The maximum zone-centre phonon frequency without LO shift of ZrB2 (P6/mmm) as a function of biaxial strain in the (11-20) plane

For ZrB2 (P6/mmm), the task is to locate the biaxial strain in the (11-20) plane that gives a maximum zone-centre phonon frequency without LO shift of 846 cm⁻¹, with a tolerance of 4 cm⁻¹. The runs are done with r2SCAN in the unnamed code. The calculations can only be run at the following settings: -2.4, -1.6, -0.8 and 0 %.

A first calculation at 0 % yields 776 cm⁻¹.

Since the first run, made at the end of the range, gave a value that was too low, every setting that could raise it lies on the same side. We take −0.8 % next and find 799 cm⁻¹.

The linear estimate from the last two runs is about −2.43 %. The nearest available setting is −2.4 %, and there the value is 846 cm⁻¹.

Since this lies within the tolerance, no further runs are needed. In total the search took three runs.